### The biaxial strain in the (0001) plane at which K4ZnP2 (R-3m) reaches a given density

This part of the data set asks at which biaxial strain in the (0001) plane the density of K4ZnP2 (R-3m) reaches 1.89 g/cm³, within 0.01 g/cm³. The answer comes from calculations with PBEsol in GPAW. The data set contains runs for 0, +1.5, +3 and +4.5 %, and for no other settings.

The first setting tried is 0 %, and the result is 2.04 g/cm³.

We know that stretching a crystal usually lowers its density. With the value so far too high, the next run is placed at +1.5 %. It gives 1.99 g/cm³.

From a straight line through the last two points, the target lies at about +4.5 %. The run at +4.5 %, which is closest to that, gives 1.89 g/cm³.

The result is within the tolerance, so the search stops here.

For reference, every run mentioned so far is collected in the following table in the order it was carried out.

```json
[
  {"strain (%)": 0, "density (g/cm³)": 2.04},
  {"strain (%)": 1.5, "density (g/cm³)": 1.99},
  {"strain (%)": 4.5, "density (g/cm³)": 1.89}
]
```